Tuning the minimum direct gap of ZnCd2F6 (Immm) through the pressure

Our question concerns ZnCd2F6 (Immm): what pressure brings its minimum direct gap to 3.46 eV, give or take 0.02 eV? To find out, we run rev-vdW-DF2 calculations in VASP. Only 0, 3, 6 and 12 GPa are available as settings for the runs, and any answer must be chosen from among them.

As a starting point we take 0 GPa, and the result is 3.07 eV.

Run one took an extreme setting and fell short. Settings on one side are all that is left. Trying 6 GPa gives 3.30 eV.

The linear estimate based on the last two runs is about 10.2 GPa. Since 12 GPa is the nearest setting we have, we run there and find 3.47 eV.

Since the value now falls within the tolerance, no further runs are needed, and the search finishes after three runs.